Among 13 crystals that contain tantalum, we are looking for a formation energy of -3.484 eV/atom, within 0.100 eV/atom, calculating one candidate after another with LDA in GPAW 26.7.0.

For each candidate, the volume per atom is known from calculations done before. The values are:

\begin{tabular}{lrr}
\hline
candidate & structure & volume per atom (Å³) \\
\hline
TaMo3 & Cmmm & 15.49 \\
TaCoSi & half-Heusler & 14.14 \\
TaWMoAsP2 & Cm & 14.91 \\
TaWSe2S2 & P-6m2 & 18.85 \\
TaGaRu2 & Heusler & 14.07 \\
TaC & rock salt & 10.71 \\
TaRuW2 & F-43m & 15.23 \\
ScTaPb2O6 & P4/mmm & 12.88 \\
ZrTa3Si4 & Pmm2 & 15.80 \\
YTaN2 & P6\_3/mmc & 11.52 \\
TaCu3Se4 & P-43m & 20.55 \\
Ca2ScTaO6 & P4/mmm & 12.37 \\
Ba2TaGaO6 & Fm-3m & 12.72 \\
\hline
\end{tabular}

In earlier results for crystals that contain tantalum, those with a larger volume per atom have tended to show a higher formation energy, and we use that to choose the next candidate.

Our first calculation, for Ba2TaGaO6, gives -3.113 eV/atom. The value is too high, so we went for Ca2ScTaO6, which has a smaller volume per atom of 12.37 Å³. It gives -3.419 eV/atom. So this is the crystal we were looking for, and the search ends after two runs.